### Matching a target band gap within a set of crystals of space group Cm

The task is to identify, among 8 crystals of space group Cm, a crystal whose band gap equals 0.93 eV within 0.08 eV. Calculations are performed with SCAN in VASP for one candidate at a time. The structures used here were not relaxed in the present calculations but had previously been relaxed with PBEsol.

Already available for every candidate is the mean atomic mass, listed in the following table.

```
candidate,mean atomic mass (u)
TaVO5,44.56
Ta3NbSe10,101.82
Al5SbAs3P,51.24
Al2In4As5P,76.57
ScIn3B2N6,41.26
Y2VInO7,41.42
Hf2TaNb2CN4,79.18
Si5Ge2Sn,50.55
```

For crystals of space group Cm, earlier results indicate that a higher mean atomic mass mostly comes with a smaller band gap, so the next candidate is picked accordingly.

1. As the first candidate we take Hf2TaNb2CN4. Its band gap comes out at 0.00 eV.
2. Since the result lies below the target, we turn to a crystal with a lower mean atomic mass, namely Al5SbAs3P at 51.24 u. It gives 0.98 eV.

This crystal thus meets the target within the tolerance, which concludes the search after two runs.